Which of 13 crystals that contain tellurium has a volume per atom of 29.8 Å³, within 0.7 Å³? We calculated the volume per atom with PBE in VASP 6.6.1, one candidate at a time. For all candidates, the mean atomic mass is known in advance, as listed below.

```
candidate            mean atomic mass (u)
MoTe2 (P-3m1)                      117.05
Mg5NiTe6 (P-4m2)                    78.82
MgCd2TeSe2 (P4/mmm)                 89.11
Mg7Te (C2)                          37.22
Sb2Te4O (P-6m2)                    109.99
TlBTe2 (P-6m2)                     117.60
TaTeI2 (Pmmm)                      140.59
CdTe4 (P4/mmm)                     124.56
ZnBe2Te2O (P-3m1)                   59.10
Cd3TeSe2 (P1)                      103.80
Cs4ErTe (P6mm)                     137.75
PtSn2Te3 (P6/mmm)                  135.88
P2Te (P4/mmm)                       63.18
```

Earlier results establish a tendency within crystals that contain tellurium: those with a higher mean atomic mass mostly have a larger volume per atom. The candidates were chosen with this in mind. The calculation for CdTe4, taken first, gives 34.9 Å³. As the result exceeds the target, we turned to a crystal with a lower mean atomic mass, namely Sb2Te4O (109.99 u), which yields 30.2 Å³. This agrees with the target of 29.8 Å³ within the tolerance, so this crystal is the one sought, identified after two runs.